**Matching a wanted minimum direct gap within a set of crystals of space group P-43m**

The question is which of 10 crystals of space group P-43m has a minimum direct gap of 2.68 eV, within 0.09 eV. We calculate the minimum direct gap one candidate at a time, with PBE in FLEUR MaX-R8.1.

Each candidate's mean atomic mass is known in advance. Here they are.

| candidate | mean atomic mass (u) |
|---|---|
| CuAg3Cl4 | 66 |
| Zr4Co4Sb3As | 87 |
| Mg4HfN4 | 37 |
| AlB3N4 | 14 |
| Mg4TiN4 | 22 |
| Si7Ge | 34 |
| Rb4SnS4 | 65 |
| Mg4ZrN4 | 27 |
| Mg4SnN4 | 30 |
| Al4As3P | 45 |

We are guided by earlier results for crystals of space group P-43m, in which those with a higher mean atomic mass mostly show a smaller minimum direct gap. Our first choice is Mg4SnN4. The result is 0.68 eV. Since the value is too low, we pick a candidate with a lower mean atomic mass. That is AlB3N4, at 14 u, which yields 3.60 eV. A straight line through the last two results puts the target at a mean atomic mass of about 19 u. Of the remaining candidates, Mg4TiN4 comes nearest (22 u), and it gives 2.62 eV. With this crystal the target of 2.68 eV is met, and the search ends after three runs.